## Finding the share of In replaced by Ga that gives In2CdO4 (spinel) the wanted mean nearest-neighbour distance

For In2CdO4 (spinel), I'm looking for the share of In replaced by Ga that gives a mean nearest-neighbour distance of 2.22 Å ± 0.01 Å, using PBE in the unnamed plane-wave code. For this check, the available settings are 0, 25, 50, 75 and 100 %, so the answer has to come from one of those.

Run 1 at 75 % comes out at 2.07 Å. That's too low, and one run doesn't show which way to go, so the next is at 100 %. It gives 2.06 Å.

The last step went the wrong way, so next is 50 %, on the other side. It gives 2.08 Å. That moved toward the target but fell short. The next run, at 0 %, gives 2.22 Å. This one is inside the tolerance, and the search ends with four runs.